### Adjusting share of Te replaced by Sb to reach a target lattice parameter c in Te (P3_221)

For Te (P3_221), the share of Te replaced by Sb is varied until the lattice parameter c comes to 5.7887 Å within 0.0200 Å, with each run calculated by r2SCAN+D3(BJ) in GPAW. Runs are possible only at the following settings: 0, 3.7, 5.56 and 11.11 %.

The search begins at 0 %, which gives 5.9252 Å.

Starting from an end setting gave a result that is too high. The search therefore proceeds in the one direction left open, to 5.56 %, where the result is 5.8534 Å.

Using a straight line through the two latest results gives about 10.6 %, and the run at 11.11 %, the nearest setting, gives 5.7354 Å.

The search ends without a setting that meets the tolerance. Results for the neighbouring settings 5.56 % and 11.11 % bracket 5.7887 Å, yet both miss it. Closest is 11.11 %, with 5.7354 Å, and linear interpolation places the target near 8.6 %.